Among 12 point defects in crystals that contain zirconium, I looked for one with a substitution energy of 2.545 eV to within 0.200 eV, running PET-OMat-S in UPET on one candidate after the other.

The table lists the distance to the site's neighbours for each candidate, as obtained in earlier calculations.

```json
[
  {"candidate": "ZrWC", "crystal structure": "P3m1", "defect": "Y-doped, cell of 27 atoms", "mean distance to neighbours (Å)": 2.3585},
  {"candidate": "Zr3Hf2S10", "crystal structure": "–", "defect": "P-doped, sheet, cell of 30 atoms", "mean distance to neighbours (Å)": 2.5649},
  {"candidate": "Zr2SiSnO8", "crystal structure": "I-4m2", "defect": "Ga-doped, cell of 48 atoms", "mean distance to neighbours (Å)": 1.8564},
  {"candidate": "ZrHfTi2O8", "crystal structure": "Imm2", "defect": "Sb-doped, cell of 36 atoms", "mean distance to neighbours (Å)": 2.0254},
  {"candidate": "Zr3Ta3Mo2Si4", "crystal structure": "Amm2", "defect": "Mn-doped, cell of 24 atoms", "mean distance to neighbours (Å)": 3.0391},
  {"candidate": "ZrNbO4", "crystal structure": "P-4m2", "defect": "In-doped, cell of 24 atoms", "mean distance to neighbours (Å)": 2.1474},
  {"candidate": "ZrN", "crystal structure": "rock salt", "defect": "Pb-doped, cell of 32 atoms", "mean distance to neighbours (Å)": 2.4739},
  {"candidate": "Zr2Rh", "crystal structure": "I4/mcm", "defect": "Ni-doped, cell of 24 atoms", "mean distance to neighbours (Å)": 2.7661},
  {"candidate": "Zr2HfN3", "crystal structure": "I4/mmm", "defect": "Ta-doped, cell of 30 atoms", "mean distance to neighbours (Å)": 2.2686},
  {"candidate": "ZrSO", "crystal structure": "P2_13", "defect": "Cl-doped, cell of 24 atoms", "mean distance to neighbours (Å)": 2.9433},
  {"candidate": "ZrHf2BC2", "crystal structure": "P3m1", "defect": "Ta-doped, cell of 24 atoms", "mean distance to neighbours (Å)": 2.3180},
  {"candidate": "NaZrAl4", "crystal structure": "Pm", "defect": "Hg-doped, cell of 24 atoms", "mean distance to neighbours (Å)": 3.1035}
]
```

For point defects in crystals that contain zirconium, earlier results link a larger distance to the site's neighbours to a lower substitution energy in most cases. This is used to pick the next candidate.

The first candidate is Pb-doped ZrN, with a substitution energy of 6.631 eV.

To bring the value down, the next candidate has a larger distance to the site's neighbours: Mn-doped Zr3Ta3Mo2Si4 (3.0391 Å). The result is 0.795 eV.

The straight line through the two most recent results crosses the target at a distance to the site's neighbours of about 2.8696 Å. Cl-doped ZrSO, at 2.9433 Å, is the closest candidate left and gives -0.282 eV.

Cl-doped ZrSO broke the rule of thumb and moved the result away from the target, so more than the distance to the site's neighbours is involved. The search continues. To bring the value up, the next candidate has a smaller distance to the site's neighbours: P-doped Zr3Hf2S10 (2.5649 Å). The result is 2.514 eV.

That is within the tolerance, so this crystal is the one being looked for.